In this example we search 9 crystals that contain titanium for a density of 10.72 g/cm³, allowing 0.30 g/cm³, and we calculate the density of one candidate at a time with PBEsol in VASP. To steer the search we use the mean atomic mass, which is already known for every candidate, as shown in the table below.

<table>
<tr><th>candidate</th><th>structure</th><th>mean atomic mass (u)</th></tr>
<tr><td>TiAlIrRu</td><td>F-43m</td><td>92.03</td></tr>
<tr><td>Ti2Ni</td><td>P-3m1</td><td>51.48</td></tr>
<tr><td>TiTaVGe3</td><td>Imm2</td><td>82.94</td></tr>
<tr><td>Ti2NbMoN4</td><td>P4/mmm</td><td>42.58</td></tr>
<tr><td>Ti2SnO6</td><td>C2</td><td>34.49</td></tr>
<tr><td>Ti7MoN8</td><td>P2/m</td><td>33.94</td></tr>
<tr><td>ZrHfTiO6</td><td>Imm2</td><td>45.95</td></tr>
<tr><td>KTi2AlO6</td><td>Pmm2</td><td>25.78</td></tr>
<tr><td>TiTaSi2</td><td>P4/mmm</td><td>71.25</td></tr>
</table>

Earlier results for crystals that contain titanium show that those with a higher mean atomic mass mostly have a higher density, and this guides our choice among the candidates.

1. The first candidate is ZrHfTiO6, and the calculation gives a density of 7.49 g/cm³.
2. As the last result is too low, we pick TiTaVGe3, whose mean atomic mass of 82.94 u is higher, and find 8.32 g/cm³.
3. To raise the result, a candidate with a higher mean atomic mass is selected: TiAlIrRu (92.03 u), giving 11.12 g/cm³.

At this point the search can go no further. The rule we have followed, together with what the calculations have shown, puts the mean atomic mass of the wanted crystal somewhere between 82.94 u and 92.03 u, yet none of the remaining candidates lies there. Of everything computed in the three runs, the value for TiAlIrRu came closest, at 11.12 g/cm³.